**Adjusting share of Ga replaced by Al to reach a given volume per atom in GaSb (zinc blende)**

For GaSb (zinc blende), the share of Ga replaced by Al giving a volume per atom of 29.09 Å³, within 0.03 Å³, is located through PET-MAD-S 1.6 calculations in UPET 0.3.1. Only the following settings are available for runs: 0, 25, 50, 75 and 100 %.

Starting at 100 % gives 29.58 Å³. The first run already used a setting at the end of the range, and its value came out too high. That leaves only the settings on one side of it, so the next run uses 75 %. It gives 29.42 Å³. A linear estimate from the last two runs puts the target at about 23 %. The run at 25 %, the closest setting, gives 29.08 Å³. That meets the target within the tolerance. The search stops here after three runs.